Our target is a lattice parameter c of 11.8639 Å for RuMo2Si6 (P-3m1), within 0.0040 Å. We vary the pressure and calculate each setting with r2SCAN in VASP. We restrict the search to 0, 1.5, 3 and 6 GPa, since the setup allows runs at these settings only.

We start at 1.5 GPa and get 11.8575 Å. The last run leaves the value too low. It is known that pressure usually shortens the lattice parameters. Accordingly, the next run takes 0 GPa, giving 11.8757 Å. No setting meets the tolerance. The neighbouring settings 0 GPa and 1.5 GPa bracket 11.8639 Å, and 1.5 GPa comes closest with 11.8575 Å. Interpolating linearly between them puts the target at about 1.0 GPa.